Task: among 12 crystals of space group Cmcm, find one with a maximum zone-centre phonon frequency without LO shift of 271.32 cm⁻¹, within 30.00 cm⁻¹. Each candidate is calculated in turn with MACE-MPA-0 in MACE 0.3.16.

Earlier calculations give the mean nearest-neighbour distance of each candidate. The table lists them.

```
candidate  mean nearest-neighbour distance (Å)
Al2SnO5                                  1.897
Au2GeP2                                  2.351
VZnO3                                    1.854
SrCoSO                                   2.239
ZrGe2                                    2.696
CaNiO2                                   2.015
MoB                                      2.086
SrCuBiS3                                 2.563
VNiO3                                    1.846
TaMo2                                    2.726
BaPdS2O                                  2.215
BaZr2SnO6                                2.223
```

Earlier results for crystals of space group Cmcm show that a larger mean nearest-neighbour distance mostly goes with a lower maximum zone-centre phonon frequency without LO shift. We use this to choose. The first candidate is Au2GeP2. Its maximum zone-centre phonon frequency without LO shift comes out as 492.75 cm⁻¹. The value is too high. A larger mean nearest-neighbour distance should help, so we try SrCuBiS3 (2.563 Å). It gives 279.91 cm⁻¹. This crystal matches the target. The search ends.